### Finding the share of Ga replaced by La that gives GaAgO2 (R-3m) a chosen density

We want to find the share of Ga replaced by La at which GaAgO2 (R-3m) has a density of 5.870 g/cm³, with a tolerance of 0.050 g/cm³. To do this, we run SevenNet-0 calculations in SevenNet at several settings. Keep in mind that the search is limited to the settings 0, 33.3, 66.7 and 100 %, because runs can only be carried out at these.

A first run at 33.3 % returns 6.623 g/cm³.
That is higher than we want. One run alone does not show which way the setting should change, so a second run follows at 100 %, giving 5.841 g/cm³.
This meets the target within the tolerance, and the search stops here. All together, two runs were made.
To reach 5.870 g/cm³ exactly, one would need about 97.5 %, as interpolation between the runs shows.